We want the biaxial strain in the (0001) plane that brings the mean nearest-neighbour distance of Pb4Te2SeS (R3m) to 3.090 Å, give or take 0.001 Å. Calculations with LDA, run in SIESTA, are used to find it. For reference, the available settings are 0, +1, +2 and +3 %, and no others.

First run at 0 %: 3.070 Å. Because stretching a crystal usually moves its atoms apart, and the current value is too low, +1 % is the setting to try next. It gives 3.079 Å.

A straight line through the last two runs reaches the target at about +2.2 %. The nearest setting available is +2 %, which gives 3.089 Å. This meets the target of 3.090 Å to within the tolerance, and the search ends.